### Selection among crystals that contain gallium by band gap

Problem: which of 10 crystals that contain gallium has a band gap of 3.4 eV within 0.1 eV? The band gap is calculated one candidate at a time with LDA in the unnamed code.

The table lists the mean nearest-neighbour distance of each candidate as obtained in earlier calculations.

\begin{tabular}{lr}
\hline
candidate & mean nearest-neighbour distance (Å) \\
\hline
AlGa2AsN4 (P-4m2) & 1.941 \\
Ga2BSb3 (Cc) & 2.378 \\
AlGa3SbP3 (Pmm2) & 2.387 \\
GaS (R-3m) & 2.312 \\
GaAlN2 (Cmmm) & 1.876 \\
Ga5As3P2 (R3m) & 2.370 \\
GaAlAs2 (P-4m2) & 2.432 \\
LiGa2As2 (Cmmm) & 2.602 \\
GaCuO2 (R-3m) & 1.855 \\
ScAlGa2O6 (Cm) & 1.852 \\
\hline
\end{tabular}

The choice is guided by earlier results for crystals that contain gallium, in which a larger mean nearest-neighbour distance was mostly accompanied by a smaller band gap.

1. The first candidate is Ga5As3P2, with a band gap of 0.9 eV.
2. Too low. Next: ScAlGa2O6, with a smaller mean nearest-neighbour distance (1.852 Å). Result: 3.4 eV.

This is the crystal sought. The search is complete after two runs.